# Search over the biaxial strain in the (0001) plane for a target phonon-limited electron mobility at 300 K normal to the strained plane of WS2 (P6_3/mmc)

The aim was to find the biaxial strain in the (0001) plane at which the phonon-limited electron mobility at 300 K normal to the strained plane of WS2 (P6_3/mmc) reached 0.91 cm²/(V s) within 3.00 cm²/(V s). This was determined from r2SCAN+D3(BJ) calculations in VASP 6.6.1. For the mobility, the bands were fitted to HSE06 in VASP, and the electron–phonon couplings come from a GGA in Quantum ESPRESSO. The grid of settings comprised -0.75, 0, +0.75 and +1.5 % only.

At -0.75 %, the initial calculation yielded 254.90 cm²/(V s).
Since the result from the extreme setting used first was too high, all remaining candidates lay on one side of it. The run with 0 % followed and yielded 211.88 cm²/(V s).
Proceeding further in the same direction, to +0.75 %, gave 7.22 cm²/(V s).
The target had not yet been reached, although the last step went the right way, so the next run was made at +1.5 %, with the result 0.27 cm²/(V s).
With 0.27 cm²/(V s) at +1.5 %, the target was reached after four runs.

Each calculation reported in this section appears in the table below, in the order in which it was run.

```
strain (%)  phonon-limited electron mobility at 300 K normal to the strained plane (cm²/(V s))
-0.75                                                                                   254.90
0                                                                                       211.88
0.75                                                                                      7.22
1.5                                                                                       0.27
```